We seek the biaxial strain in the (010) plane at which the mean nearest-neighbour distance of Fe2NiPt (Cmmm) equals 2.57 Å to within 0.01 Å. The calculations use MACE-MPA-0 as implemented in MACE 0.3.16. Runs are limited to -3, -2, -1 and 0 %, and no intermediate settings are available.

Starting at 0 %, we obtain 2.62 Å.

So far the value is too high. It is known that stretching a crystal usually moves its atoms apart. The search therefore moves to -2 %, which gives 2.57 Å.

The result is within the tolerance of the target value, so no further runs are needed.